From a set of 11 films with (111) faces, a crystal with a work function of 4.55 eV, allowing a deviation of 0.04 eV, is to be found. Each candidate is calculated individually in VASP at the PBE level. Earlier calculations provide the mean nearest-neighbour distance for each candidate. These values are collected below.

| candidate | crystal structure | film | mean nearest-neighbour distance (Å) |
|---|---|---|---|
| AuBi2(111) | – | 8 Å, Bi at the surface | 3.04 |
| K(111) | bcc | 12.1 Å | 4.46 |
| Ag(111) | fcc | 16.8 Å | 2.92 |
| W(111) | bcc | 10.9 Å | 2.61 |
| Ni3As4P2(111) | – | 10 Å, P at the surface | 2.49 |
| NiSi2(111) | fluorite | 18.9 Å | 2.34 |
| Nb2Co3Ir3(111) | – | 9 Å, Co at the surface | 2.55 |
| Ni(111) | fcc | 16.2 Å | 2.48 |
| NiCu2(111) | fluorite | 12.7 Å | 2.35 |
| Fe3Pd(111) | Cu3Au type | 8.6 Å | 2.58 |
| Zr3Al(111) | – | 8 Å, Al at the surface | 3.02 |

Candidates are selected using a trend found in earlier results for films with (111) faces: those with a larger mean nearest-neighbour distance mostly have a smaller work function.

A first calculation is made for Zr3Al(111), yielding 4.01 eV. This result is below the target, so a crystal with a smaller mean nearest-neighbour distance is taken next: W(111), whose mean nearest-neighbour distance is 2.61 Å. It gives 4.17 eV. A smaller mean nearest-neighbour distance is sought in the next candidate because the last result lies below the target. This leads to NiSi2(111), with 2.34 Å, which gives 4.56 eV. This is within the tolerance around the target of 4.55 eV, so this crystal is the one sought. The search is ended after three runs.